## Tuning the mean nearest-neighbour distance of Ge3Sn3TeSe3S2 (Amm2) by pressure

The question is at which pressure the mean nearest-neighbour distance of Ge3Sn3TeSe3S2 (Amm2) equals 2.728 Å, to within 0.002 Å. It is answered by PBEsol calculations carried out in VASP. Runs are available only at the following settings: 0, 0.5, 1 and 1.5 GPa.

Starting at 1.5 GPa, the result is 2.734 Å.

First run: boundary setting, value too high. Consequently only one direction is open. The next run, with 1 GPa, returns 2.725 Å.

No available setting meets the tolerance. The target of 2.728 Å falls between the results for 1 GPa and 1.5 GPa, which are adjacent settings. Closest result: 2.725 Å, with 1 GPa. A straight line between the two results gives the target at approximately 1.17 GPa.